The strain along the line at right angles to a shortest lattice vector under uniaxial stress at which Bi4Te3S3 (single layer) reaches the wanted minimum direct gap

To find the strain along the line at right angles to a shortest lattice vector under uniaxial stress at which Bi4Te3S3 (single layer) has a minimum direct gap of 1.173 eV (within 0.008 eV), I did a series of PBEsol runs with GPAW 26.7.0. The calculations can only be run at 0, +1, +2 and +3 %.

A first calculation at 0 % came out at 1.216 eV. The first run used a setting at one end of the range, and its result was too high. That leaves only the settings on one side, so I tried +1 % next, which gave 1.172 eV. That falls within the tolerance, so no further runs were needed. Exactly 1.173 eV would, by interpolation between the runs, correspond to about +0.98 %.